# Sb2AsPO10 (C2): minimum direct gap against strain along [001] under uniaxial stress

Aim: find the strain along [001] under uniaxial stress at which Sb2AsPO10 (C2) has a minimum direct gap of 2.132 eV, within 0.010 eV. Method: PBE+D3, run in SIESTA. The structures had been relaxed beforehand with PBE. Calculations are limited to -1.5, -0.75, 0, +0.75 and +1.5 %.

First run at 0 %: the result is 2.009 eV. The value is below the target. With only one run the direction is unclear, so −0.75 % is tried next, giving 2.074 eV. The last two runs, joined by a straight line, point to about −1.42 %. The run is made at −1.5 %, the nearest setting, and gives 2.131 eV. That meets the target of 2.132 eV within the tolerance, so no further runs are needed.